Which of 13 crystals that contain calcium has a density of 11.1 g/cm³, within 0.2 g/cm³? The density is calculated for one candidate at a time. The calculations use MACE-MPA-0 in MACE 0.3.16. Each candidate comes with a known mean atomic mass. The values are listed here.

```json
[
  {"candidate": "CaZnCu4", "structure": "P-6m2", "mean atomic mass (u)": 60},
  {"candidate": "Ca4PdO6", "structure": "R-3c", "mean atomic mass (u)": 33},
  {"candidate": "SrCa3Mg8", "structure": "P3m1", "mean atomic mass (u)": 34},
  {"candidate": "CaZn3O4", "structure": "I-42m", "mean atomic mass (u)": 38},
  {"candidate": "CaLi2MgAsPO8", "structure": "P3", "mean atomic mass (u)": 22},
  {"candidate": "CaZn5CdPt5", "structure": "P3m1", "mean atomic mass (u)": 121},
  {"candidate": "SrCaZr2O6", "structure": "Pmm2", "mean atomic mass (u)": 41},
  {"candidate": "Ca2TaO4", "structure": "Cmce", "mean atomic mass (u)": 46},
  {"candidate": "CaLaInO4", "structure": "I4mm", "mean atomic mass (u)": 51},
  {"candidate": "CaSc2SnO6", "structure": "R3", "mean atomic mass (u)": 34},
  {"candidate": "BaCaYTaO6", "structure": "F-43m", "mean atomic mass (u)": 54},
  {"candidate": "CaNb2PbO6", "structure": "Amm2", "mean atomic mass (u)": 53},
  {"candidate": "CaSc2Si2O8", "structure": "P-3c1", "mean atomic mass (u)": 24}
]
```

Among crystals that contain calcium, a higher mean atomic mass mostly goes with a higher density. Earlier results show this. We use it to pick the next candidate. Start with Ca4PdO6. The calculation gives 4.2 g/cm³. This lies below the target. A higher mean atomic mass should help. CaZn5CdPt5 is taken next, with a mean atomic mass of 121 u. The result is 11.2 g/cm³. This crystal meets the target of 11.1 g/cm³. The search is complete.